Goal: a work function of 3.8 eV, within 0.1 eV, among 15 films with (100) faces that contain silicon. Candidates are calculated singly with PBE in SIESTA. From earlier calculations, the candidates have the following mean nearest-neighbour distances:

| candidate | crystal structure | film | mean nearest-neighbour distance (Å) |
|---|---|---|---|
| NiSi(100) | Pnma | 7.6 Å | 2.30 |
| AlNi4Si3(100) | – | 10 Å, Al at the surface | 2.31 |
| LaNi2Si2(100) | – | 8 Å, La at the surface | 2.44 |
| LaIrSi3(100) | I4mm | 6.4 Å | 2.55 |
| HfCoNiSi2(100) | I-4m2 | 3.7 Å | 2.28 |
| ZrCo2Si2(100) | I4/mmm | 9.3 Å | 2.36 |
| HfNi2Si2(100) | I4/mmm | 5.6 Å | 2.36 |
| NiIrSi2(100) | Pmn2_1 | 7.0 Å | 2.32 |
| Ni4PtSi2Ge(100) | – | 9 Å, Pt at the surface | 2.35 |
| BaCa2Si3(100) | – | 8 Å, Ca at the surface | 2.83 |
| HfCo2Si2(100) | I4/mmm | 5.5 Å | 2.34 |
| Ti2SiGe3(100) | C2 | 4.3 Å | 2.60 |
| BaY2Si3(100) | – | 8 Å, Y at the surface | 2.79 |
| LaTiSi2(100) | Pmn2_1 | 9.3 Å | 2.62 |
| Ni4Si3Ge(100) | – | 10 Å, Ge at the surface | 2.33 |

Guide for the search: in earlier results for films with (100) faces that contain silicon, a larger mean nearest-neighbour distance mostly came with a smaller work function.

1. First comes Ni4PtSi2Ge(100), whose work function is 4.9 eV.
2. Too high, so we move to a larger mean nearest-neighbour distance. For LaTiSi2(100), with 2.62 Å, the result is 2.9 eV.
3. The linear estimate from the last two results places the target near a mean nearest-neighbour distance of 2.50 Å. The closest candidate left is LaIrSi3(100) (2.55 Å), which yields 3.8 eV.

The match is within the tolerance, so the search over crystals is complete.